This search asks at which share of W replaced by Ta the transverse speed of sound of W (bcc) reaches 2.72 km/s, within 0.04 km/s. PBEsol calculations in VASP 6.6.1 answer it. A run is possible at 0, 25, 75 and 100 %, and at no setting in between or beyond.

At 75 %, the first calculation yields 2.08 km/s. Too low, but one run leaves the direction unknown. We therefore run at 25 %, which yields 2.64 km/s. We keep the direction and extend the step to 0 %, which returns 2.85 km/s. No setting meets the target. The results at 0 % and 25 %, two neighbouring settings, bracket 2.72 km/s, but neither lies within the tolerance. The closest is 25 %, with 2.64 km/s, and a straight line between the two results reaches the target at about 15 %.